# Selecting from crystals of four elements by density

Problem: which of 13 crystals of four elements has a density of 6.540 g/cm³, within 0.100 g/cm³? We calculate the density one candidate at a time, with MACE-MPA-0+D3(BJ) in MACE. Each candidate's mean atomic mass is given below. These values are known before the search begins.

\begin{tabular}{lr}
\hline
candidate & mean atomic mass (u) \\
\hline
YSc2In2N5 (R-3m) & 48 \\
Ga3InAs3P (Pm) & 72 \\
LaAlSi2O7 (C2) & 30 \\
In4Te2SeS (Pm) & 103 \\
ScTaPb2O6 (I4/m) & 74 \\
Bi2Sb2Te5S (Pm) & 133 \\
AlGaAsP (Pmm2) & 51 \\
BaSr2Sn3O9 (P4/mmm) & 54 \\
KNaLi2Te2 (Pmma) & 55 \\
MgMoH2O5 (P-1) & 22 \\
Zn6Te2SeS3 (P3m1) & 69 \\
Hf2Sn2Se7S (Cm) & 98 \\
Sc2AlInO6 (R3) & 33 \\
\hline
\end{tabular}

For crystals of four elements, earlier results link the mean atomic mass to the density. A higher mean atomic mass mostly comes with a higher density. The search follows this trend.

The search begins with YSc2In2N5, which gives 6.416 g/cm³.

Too low. Next comes AlGaAsP, with a higher mean atomic mass of 51 u. It yields 3.916 g/cm³.

The rule of thumb fails for AlGaAsP. Its result lies further from the target. The mean atomic mass is only a rough guide, and we continue. We are below the target. We therefore move to a higher mean atomic mass. The candidate Hf2Sn2Se7S has 98 u and gives 6.484 g/cm³.

The result agrees with the target 6.540 g/cm³ within the tolerance. The search ends with this crystal after three runs.